Search over strain along [100] under uniaxial stress for a prescribed uniaxial stress of WSiGe (Cmcm)

Using UPET 0.3.1 with PET-OMAD-S, we determined which strain along [100] under uniaxial stress brings the uniaxial stress of WSiGe (Cmcm) to -3.155 GPa, allowing a deviation of 0.600 GPa. Runs are available at -1.6, -0.8, +0.8 and +1.6 % and at no other settings.

The first run, at +1.6 %, gives 6.014 GPa. The value obtained so far is too high. Since more stretching needs more tensile stress, the next run was made at +0.8 %, which gives 3.087 GPa. A linear estimate based on the last two points places the target near -0.91 %. We therefore ran at -0.8 %, the closest setting available, and obtained -3.254 GPa. With the target of -3.155 GPa now matched within the tolerance, the search ends after three runs.